Using PBEsol in VASP 6.6.1, the work function is calculated for candidates from a set of 12 films with (110) faces that contain silver, one after another, until one reaches 2.826 eV within 0.070 eV. Values of the mean nearest-neighbour distance for the candidates are known from earlier calculations and are collected below.

| candidate | crystal structure | film | mean nearest-neighbour distance (Å) |
|---|---|---|---|
| In3Ag2(110) | – | 13 Å, Ag at the surface | 2.876 |
| LaYMg2Ag4(110) | – | 10 Å, Y at the surface | 2.904 |
| K2AgHg3(110) | – | 9 Å, Ag at the surface | 3.004 |
| MgAg(110) | CsCl type | 7.0 Å | 2.798 |
| LaScAg2(110) | – | 10 Å, La at the surface | 2.911 |
| Zn2AgAu(110) | Heusler | 4.4 Å | 2.681 |
| Ni2AgSn(110) | Heusler | 6.5 Å | 2.582 |
| AgW2(110) | – | 13 Å, Ag at the surface | 2.708 |
| TiAg(110) | P4/nmm | 4.1 Å | 2.725 |
| LaMgAg2(110) | Heusler | 5.0 Å | 2.875 |
| LiScAg2(110) | – | 10 Å, Li at the surface | 2.792 |
| Al2CoAg(110) | P4mm | 6.8 Å | 2.460 |

Earlier results for films with (110) faces that contain silver show that those with a larger mean nearest-neighbour distance mostly have a smaller work function. This guides the choice of candidates. For the first candidate, LaScAg2(110), the calculated work function is 2.612 eV. This is too low, so the next candidate should have a smaller mean nearest-neighbour distance: LaMgAg2(110), with 2.875 Å. It gives 2.822 eV. Since this result is within the tolerance of the target value, the search among the candidates is complete.